**Which of the crystals of three elements has the wanted effective hole mass**

This entry searches 14 crystals of three elements for one with an effective hole mass of 2.2 mₑ, allowing 0.1 mₑ. I calculate candidates in turn with rev-vdW-DF2, using VASP. The following table shows the band gap of the candidates, as obtained in earlier calculations.

```json
[
  {"candidate": "W3TeS5", "structure": "Cm", "band gap (eV)": 0.8},
  {"candidate": "BiSbS3", "structure": "Cm", "band gap (eV)": 0.6},
  {"candidate": "InBN2", "structure": "Pmmn", "band gap (eV)": 0.6},
  {"candidate": "GeSnS2", "structure": "Cmc2_1", "band gap (eV)": 0.8},
  {"candidate": "HfPtSi", "structure": "half-Heusler", "band gap (eV)": 1.3},
  {"candidate": "MgHgO2", "structure": "R-3m", "band gap (eV)": 1.8},
  {"candidate": "Be2IBr3", "structure": "Cm", "band gap (eV)": 4.7},
  {"candidate": "ZnCdSe2", "structure": "P-3m1", "band gap (eV)": 0.8},
  {"candidate": "ZnGeO2", "structure": "C2/m", "band gap (eV)": 0.9},
  {"candidate": "Ge3SnSe4", "structure": "Cm", "band gap (eV)": 0.7},
  {"candidate": "SbSCl", "structure": "Pnma", "band gap (eV)": 1.5},
  {"candidate": "YTaO4", "structure": "P-4m2", "band gap (eV)": 2.3},
  {"candidate": "In2TeSe", "structure": "C2/m", "band gap (eV)": 0.4},
  {"candidate": "BAsN2", "structure": "R3m", "band gap (eV)": 1.3}
]
```

Earlier results for crystals of three elements show that those with a larger band gap mostly have a larger effective hole mass. This guides the choice of the next candidate.

The first candidate is MgHgO2, and its effective hole mass comes out as 1.3 mₑ. The value falls short, so I move to YTaO4, where the band gap is larger (2.3 eV). It gives 1.4 mₑ. The result is below the target. I turn to a crystal with a larger band gap, Be2IBr3 (4.7 eV), which gives 2.2 mₑ. This is the crystal that was looked for, so the search ends here.